At which share of P replaced by As does the mean nearest-neighbour distance of Co2P (Pnma) reach 2.248 Å, within 0.007 Å? This was determined by PBEsol calculations in VASP. The available settings are limited to 0, 25, 75 and 100 %.

The search begins at 25 %, where the result is 2.189 Å. Being below the target, the first value does not by itself indicate how to proceed, so 0 % is tried next and gives 2.164 Å. A linear estimate from the last two results places the target near 84 %, so the next run is made at 75 %, yielding 2.245 Å. This value meets the target within the tolerance, and the search is therefore complete.

All of the runs discussed so far are collected in the table below, in chronological order.

```
share replaced (%),mean nearest-neighbour distance (Å)
25,2.189
0,2.164
75,2.245
```